This section searches for the strain along [010] under uniaxial stress that gives LiZnSb (P6_3mc) a density of 5.614 g/cm³, with a tolerance of 0.006 g/cm³. All runs use LDA, as implemented in GPAW. Calculations are available only at -2.4, -1.2, 0, +1.2 and +2.4 %.

A first calculation at +1.2 % gives 5.642 g/cm³.

It is known that stretching a crystal usually lowers its density. With the value so far too high, the search moves to +2.4 %, which yields 5.611 g/cm³. This run is within the tolerance, and the search concludes after two runs.